The lattice parameter c of TaVO5 (I4mm) is to be brought to 8.9897 Å, within 0.0100 Å. The required pressure is found by runs with PBEsol, done in VASP. Available settings: 0, 2, 4 and 6 GPa. No other settings can be run.

The first run is made at 0 GPa. It gives 9.1602 Å. The present value is too high. The side to search is set by a known relation: pressure usually shortens the lattice parameters. Accordingly 4 GPa is used. It yields 8.9860 Å. The target of 8.9897 Å is therefore reached within the tolerance. The search stops here.